Which of 10 crystals that contain niobium has a formation energy of −2.7508 eV/atom, within 0.0900 eV/atom? You calculate the formation energy for one candidate at a time with PBE in Quantum ESPRESSO.

The mean atomic mass is known for all candidates and appears in the following table.

```
candidate          mean atomic mass (u)
ZrTa2NbN4 (Cmmm)                   75.3
Nb3O7F (Cmmm)                      37.2
Ti3Ta2Nb2N7 (R3m)                  56.4
NbAlCoNi (P4mm)                    59.4
Nb3V3Fe2 (R3m)                     67.9
LaNbSi2O8 (I-4m2)                  34.7
TiNb5N6 (P-3m1)                    49.7
TiNb2CN2 (I4mm)                    45.6
TaNbC2 (R-3m)                      74.5
NbMo3N4 (P-6m2)                    54.6
```

The choice follows a trend from earlier results for crystals that contain niobium. Where the mean atomic mass is higher, the formation energy is mostly higher as well.

For NbMo3N4, the first candidate, you obtain −0.5667 eV/atom. The result lies above the target. You move to a lower mean atomic mass and pick LaNbSi2O8 (34.7 u), which yields −2.7499 eV/atom. With −2.7499 eV/atom, LaNbSi2O8 is close enough to −2.7508 eV/atom, and you stop after two runs.